Finding the biaxial strain in its plane at which B2PN (single layer) reaches a target maximum zone-centre phonon frequency without LO shift

At which biaxial strain in its plane does the maximum zone-centre phonon frequency without LO shift of B2PN (single layer) come to 1198.4 cm⁻¹, within 10.0 cm⁻¹? This was determined from AM05 calculations in SIESTA. Within this study, runs can be made at -3, -1.5, 0, +1.5 and +3 % and at no other setting.

Starting from −1.5 %, we obtain 1346.4 cm⁻¹.
This is too high. Since one run does not show which direction to take, a second run was made at −3 %, giving 1415.9 cm⁻¹.
At +1.5 %, the setting closest to the linear estimate of +1.7 %, the result is 1203.3 cm⁻¹.
No further settings were tried, as this value falls within the tolerance. The search thus required three runs.